For BaSn2PbO6 (Pmm2), at which biaxial strain in the (010) plane does the volume per atom come to 13.95 Å³ within 0.04 Å³? This is settled by SevenNet-l3i5 calculations in SevenNet 0.13.0. Runs can only be done at -4.5, -3, -1.5 and 0 %. Nothing in between is available.

A first calculation at 0 % comes out at 14.52 Å³. Current result too high. Physically, stretching a crystal usually gives it more volume. That points towards -1.5 %, which returns 14.22 Å³. A straight line through the last two runs reaches the target at about -2.9 %. The nearest setting available is -3 %, which gives 13.92 Å³. That is within the tolerance of the target, so the search stops here after three runs.

Summary of the runs, in chronological order:

| strain (%) | volume per atom (Å³) |
|---|---|
| 0 | 14.52 |
| -1.5 | 14.22 |
| -3 | 13.92 |